At which pressure does the band gap of Si2N2O (Cmc2_1) come to 6.31 eV, within 0.03 eV? Calculations with r2SCAN in GPAW answer this. Before these calculations, a relaxation with PBEsol fixed the crystal structures. Runs are possible at 0, 4, 8 and 12 GPa only.

A first run at 0 GPa returns 5.61 eV.

The opening run takes the outermost setting and falls short of the target. No setting lies further out, so the next candidate is 4 GPa. It gives 5.93 eV.

A linear estimate from the last two runs puts the target near 8.8 GPa. The run at 8 GPa, the closest setting available, gives 6.17 eV.

A straight line through the last two runs reaches the target at about 10.3 GPa. The nearest available setting is 12 GPa, and it gives 6.31 eV.

The value falls within the tolerance of the target, which ends the search.